Using the unnamed code with r2SCAN, runs at several settings were made to find the share of V replaced by Ta at which the lattice parameter c of VB2 (P6/mmm) is 3.309 Å, within 0.010 Å. Only the settings 0, 33.3, 66.7 and 100 % were available for the runs.

A first run was made at 0 % and gave 3.012 Å.

A value below the target was obtained in the first run, which used a setting at one end of the range. The search is therefore continued on the one remaining side, with 33.3 %. The result is 3.139 Å.

Drawing a straight line through the last two results, the target would be reached at about 78 %. The closest setting available is 66.7 %, and it gives 3.242 Å.

The last two runs give a straight line that meets the target at roughly 88 %, and the run at the closest available setting, 100 %, gives 3.312 Å.

Since this result lies within the tolerance, the search was complete after four runs.

To give a complete picture, the runs are set out below in the same order in which they were made.

```json
[
  {"share replaced (%)": 0, "c (Å)": 3.012},
  {"share replaced (%)": 33.3, "c (Å)": 3.139},
  {"share replaced (%)": 66.7, "c (Å)": 3.242},
  {"share replaced (%)": 100, "c (Å)": 3.312}
]
```